**Finding a target band gap among crystals of three elements**

The task: find, among 13 crystals of three elements, a crystal whose band gap is 1.85 eV, within 0.20 eV. Each candidate gets its own HSEsol calculation in VASP. The structures come from an earlier relaxation with PBE. For each candidate, the table gives the known mean atomic mass.

| candidate | structure | mean atomic mass (u) |
|---|---|---|
| CdSnO3 | R-3 | 55.82 |
| Ga3AlAs4 | P-43m | 66.98 |
| KMnS2 | C2/c | 39.54 |
| HfTi3O8 | P2 | 37.51 |
| AlInO3 | P6_3/mmc | 37.96 |
| BiSbO4 | Cmmm | 65.79 |
| Ga2SbAs | P3m1 | 84.03 |
| Sc3InN4 | Pmmm | 38.21 |
| Co2PI | P-6m2 | 68.94 |
| Ti2N2O | Cc | 27.95 |
| YPtBi | half-Heusler | 164.32 |
| Li4Br3Cl | Pm-3m | 37.87 |
| Sr3PbO | Pm-3m | 97.21 |

Earlier results for crystals of three elements show that those with a higher mean atomic mass mostly have a smaller band gap. We use this to guide the choice.

1. The first candidate is HfTi3O8. It gives 4.16 eV.
2. That is too high, so we turn to a crystal with a higher mean atomic mass: Ga2SbAs, with 84.03 u. It gives 0.00 eV.
3. Joining the last two results with a straight line, we expect the target near a mean atomic mass of 63.34 u. The nearest candidate left is BiSbO4, with 65.79 u. It yields 1.81 eV.

With this crystal the search is complete after three runs, since it is the one we are looking for.